Our goal is a minimum direct gap of 5.86 eV, within 0.10 eV, among 9 crystals that contain scandium. We run PBE0 in VASP 6.6.1 on one candidate at a time. All structures used here were first relaxed with LDA. The following table gives the known mean atomic mass for each candidate.

```json
[
  {"candidate": "Sc3GaO6", "structure": "R3", "mean atomic mass (u)": 30.06},
  {"candidate": "ScInN2", "structure": "P3m1", "mean atomic mass (u)": 46.95},
  {"candidate": "Sc3InN4", "structure": "Cmmm", "mean atomic mass (u)": 38.21},
  {"candidate": "Sc2AlIn3N6", "structure": "P31m", "mean atomic mass (u)": 45.45},
  {"candidate": "Sc3GaN4", "structure": "Cmmm", "mean atomic mass (u)": 32.58},
  {"candidate": "ScN", "structure": "P6_3/mmc", "mean atomic mass (u)": 29.48},
  {"candidate": "La3ScO6", "structure": "P3m1", "mean atomic mass (u)": 55.77},
  {"candidate": "ScTaO4", "structure": "I-4m2", "mean atomic mass (u)": 48.32},
  {"candidate": "Sc3AlN4", "structure": "Cmmm", "mean atomic mass (u)": 27.23}
]
```

The choice is guided by what earlier results show for crystals that contain scandium: where the mean atomic mass is higher, the minimum direct gap is mostly larger as well. Our first candidate, ScN, gives a minimum direct gap of 2.95 eV. To bring the result up, we choose Sc2AlIn3N6, whose mean atomic mass of 45.45 u is higher. Its result is 3.40 eV. Too low. We pick ScTaO4, whose mean atomic mass is higher at 48.32 u, and obtain 5.26 eV. Since the result is too low, the next candidate should have a higher mean atomic mass. We take La3ScO6 (55.77 u) and get 5.86 eV. This is the one we were looking for, found after four runs.